Runs with RPBE in VASP are used to determine the share of V replaced by Nb at which VSeS (single layer) has a maximum atomic spin moment of 0.981 μB, within 0.030 μB. The crystal structures were relaxed beforehand with PBE. The settings open to calculation are limited to 0, 25, 50 and 75 %.

Starting at 75 %, the result is 1.406 μB.

With the first result too high at an end of the range, only one side of the settings was left to try. Setting 25 % came next and yielded 0.975 μB.

As this is within the tolerance around the target, the search ends.

An interpolation between the runs puts the point of exactly 0.981 μB at roughly 25.7 %.